The pressure that gives ZrTi6N7 (R-3m) a chosen density

Calculations with PBE, run in VASP, were used to find the pressure that brings the density of ZrTi6N7 (R-3m) to 5.98 g/cm³, allowing a deviation of 0.04 g/cm³. Calculations for this entry are available only at 0, 5, 10 and 20 GPa.

The search begins at 0 GPa, where the result is 5.68 g/cm³. So far the result is too low. It is known that pressure raises the density, so 5 GPa is the natural next step, and it gives 5.78 g/cm³.

Since the target has not yet been reached, the search continues in the same direction to 10 GPa, where the result is 5.88 g/cm³. Still short of the target after a step in the right direction, the next run goes on to 20 GPa and gives 6.06 g/cm³. No available setting reaches the target of 5.98 g/cm³ within the tolerance. It falls between the results of the neighbours 10 GPa and 20 GPa, of which 20 GPa, with 6.06 g/cm³, is the closer. Joining the two results with a straight line puts the target at approximately 15.6 GPa.